Searching crystals with the rock-salt structure for a target lattice parameter a

Which of 13 crystals with the rock-salt structure has a lattice parameter a of 4.918 Å, within 0.070 Å? We calculate the lattice parameter a one candidate at a time with revPBE in the unnamed plane-wave code.

The candidates and their known mean atomic masses are as follows.

| candidate | mean atomic mass (u) |
|---|---|
| GeSe | 76 |
| MgO | 20 |
| CaO | 28 |
| BaS | 85 |
| YSb | 105 |
| HfN | 96 |
| AgBr | 94 |
| BaO | 77 |
| SnSe | 99 |
| SrO | 52 |
| LaP | 85 |
| CuS | 48 |
| CdO | 64 |

Among crystals with the rock-salt structure, a higher mean atomic mass has mostly gone with a larger lattice parameter a in earlier results, and the search uses this as a guide.

For YSb, the first candidate, the result is 6.249 Å. Too high. Moving to a lower mean atomic mass, we try SrO (52 u) and get 5.241 Å. The linear estimate from the last two results is a mean atomic mass of about 35 u. CaO, with 28 u, is nearest among those left and gives 4.875 Å. Here the search ends, since this is the crystal that was looked for.